To find which of 11 crystals of space group I-42m reaches a formation energy of −0.51 eV/atom (within 0.10 eV/atom), I calculated candidates one after the other using PBE in VASP. Here is the mean nearest-neighbour distance for each candidate, taken from earlier calculations:

```
candidate   mean nearest-neighbour distance (Å)
Rb3NbO8                                    1.89
CaLi2SiO4                                  1.83
ScTi2AgO6                                  2.05
HfAg4S4                                    2.51
KLi2PS4                                    2.32
ZrAl2PbSe6                                 2.62
Hf3NbO8                                    2.04
TlAg2AsO4                                  2.05
La2CrO6                                    2.00
LuScAl2O6                                  1.94
CaTi2PbO6                                  2.09
```

Among crystals of space group I-42m, a larger mean nearest-neighbour distance has mostly gone with a higher formation energy in earlier results. That steered which candidate I picked next.

I started with KLi2PS4, which gave −0.98 eV/atom. That is too low, so the next candidate needed a larger mean nearest-neighbour distance: HfAg4S4, with 2.51 Å. It gave −0.53 eV/atom. That puts it within the tolerance, so I stopped the search with this crystal.